### Search over strain along [111] under uniaxial stress for a prescribed minimum direct gap of BaTe (rock salt)

The aim here is to find the strain along [111] under uniaxial stress for which BaTe (rock salt) has a minimum direct gap of 1.90 eV, to within 0.01 eV. Calculations were carried out with PySCF at the PBE+D3 level. The structures employed here were taken from earlier relaxations performed with PBEsol. Runs are available at -4.5, -3, -1.5 and 0 % and at no other settings.

We began at -4.5 %, which yields 1.75 eV.
An undershoot at the very first run, which used the outermost setting, leaves a single direction open. Moving one step in that direction, to -3 %, gives 1.81 eV.
This moves towards the target but does not reach it. Continuing in the same direction to 0 % yields 1.90 eV.
This meets the target of 1.90 eV: at 0 %, the value is 1.90 eV. In total, three runs were required.